The minimum direct gap of crystals that contain germanium and the search for a prescribed value

Among 14 crystals that contain germanium, a crystal is sought whose minimum direct gap is 4.661 eV, to within 0.200 eV. For this purpose the minimum direct gap is calculated candidate by candidate with RPBE using GPAW. The structures used here had previously been relaxed with PBE. For all candidates the mean atomic mass is known in advance. The values are given in the following table.

| candidate | structure | mean atomic mass (u) |
|---|---|---|
| Ge8Te3Se3S2 | Pmm2 | 79 |
| SiGeO4 | C222_1 | 27 |
| Mg2SiGeO6 | R3 | 25 |
| HfTiGe2O6 | Pmm2 | 47 |
| SiGe2 | P3m1 | 58 |
| GeSe2 | I-42d | 77 |
| SiGe2SnS5 | Cm | 50 |
| GeSnO3 | Amm2 | 48 |
| Si2GeO6 | C2 | 25 |
| Si2GeSnO8 | Pmmm | 31 |
| Si2GeSnO8 | P3 | 31 |
| SiGe2PbS5 | Cm | 60 |
| Zr2HfGeSe8 | P-42m | 89 |
| ZrTiGe2O8 | P-42m | 34 |

Among crystals that contain germanium, earlier results indicate that the minimum direct gap is mostly smaller where the mean atomic mass is higher. The candidates are selected with this in mind.

The calculation is first performed for GeSnO3, yielding a minimum direct gap of 2.205 eV.

This result is too low, so a crystal with a lower mean atomic mass is taken next: Mg2SiGeO6, with a mean atomic mass of 25 u. It gives 4.664 eV.

The target of 4.661 eV is met within the tolerance, and the search among the crystals ends here.